For BaSrTi2O6 (Pm), we vary the biaxial strain in the (100) plane until the volume per atom matches 12.236 Å³ within 0.010 Å³. All runs use PET-OMAD-S in UPET. The available settings are limited to -1.6, -0.8, 0, +0.8 and +1.6 %.

Our starting point is -1.6 %, with a result of 12.155 Å³. So far the result is too low. From physics, stretching a crystal usually gives it more volume. This points to -0.8 %, and the run gives 12.198 Å³. The last two runs define a straight line that meets the target at about -0.09 %. We therefore calculate at 0 %, the nearest option, which gives 12.262 Å³. The search ends without a match. The neighbouring settings -0.8 % and 0 % bracket the target of 12.236 Å³, yet both results lie outside the tolerance. 0 % comes closest, at 12.262 Å³, and a straight line between the two results crosses the target near -0.32 %.

We summarize all of these runs in the table below, listed in the order in which they ran.

```
strain (%)	volume per atom (Å³)
-1.6	12.155
-0.8	12.198
0	12.262
```